## Finding the biaxial strain in the (100) plane that gives Ni2Cu2Ru (C2/m) a chosen in-plane stress

Which biaxial strain in the (100) plane gives Ni2Cu2Ru (C2/m) an in-plane stress of -8.9 GPa? The tolerance is 0.7 GPa. Runs with PBEsol in VASP settle this. Only the settings -3, -1.5, +1.5 and +3 % are available for runs.

A first calculation at -1.5 % yields -4.1 GPa. It is known that more stretching needs more tensile stress. The value reached so far is too high. The next run therefore uses -3 %. Its result is -8.9 GPa. This is close enough to the target. No further runs are needed.